Tuning the biaxial strain in the (0001) plane to reach a chosen electronic permittivity in HfS2 (CdI2 type)

Here is the question. At which biaxial strain in the (0001) plane does the electronic permittivity of HfS2 (CdI2 type) reach 8.80, within 0.03? We answer it with PBE+D3(BJ) calculations in VASP. The catch is that runs exist for -0.8, 0, +0.8 and +1.6 % and for nothing in between.

The first run is at 0 %. It gives 9.03.
That is too high. One run does not tell us which way to go, so we try +0.8 %. It gives 8.80.
This is close enough to 8.80. We are done, after two runs.